Which biaxial strain in the (111) plane gives CeN (rock salt) a mean nearest-neighbour distance of 2.5625 Å, to within 0.0010 Å? This is determined by calculations with LAK in VASP 6.6.1. Runs are possible at -1, -0.5, 0, +0.5 and +1 % only.

The search begins at 0 %, which gives 2.5515 Å.
The current value is too low. Since stretching a crystal usually moves its atoms apart, the next run uses +1 %, which gives 2.5624 Å.
This is within the tolerance, and the search ends after two runs.